## Matching a target band gap within a set of crystals that contain gallium

The question is which of 14 crystals that contain gallium reaches a band gap of 1.447 eV within 0.090 eV. Calculations with PBEsol in CP2K address one candidate at a time. Before these calculations, all structures had been relaxed with PBE. The mean atomic mass of each candidate is already known:

```
candidate         structure  mean atomic mass (u)
Ga2InN3                Immm                  49.4
GaP                wurtzite                  50.3
LiGaAg2             Heusler                  73.1
Sc2GaBi3              P-6m2                 131.1
AlGa5As6               C222                  68.8
Ga3Fe              P4_2/mnm                  66.3
Y2Sc2GaN5            I4/mmm                  40.7
GaAlAs2                P3m1                  61.6
Y2Sc4AlGa3In2N12         C2                  41.3
AlGaCdS4                I-4                  48.2
Al6GaP7                 R3m                  32.0
ScAl2GaN4              P4mm                  28.1
GaAlN2               Pca2_1                  31.2
Zr2GaNi8Ag              R3m                  69.1
```

Earlier results for crystals that contain gallium show that those with a higher mean atomic mass mostly have a smaller band gap. This guides the choice of candidates.

AlGa5As6 is calculated first: 0.290 eV. The value is too low. Al6GaP7, with a lower mean atomic mass of 32.0 u, comes next and gives 1.403 eV. This is the crystal that was sought. The search ends.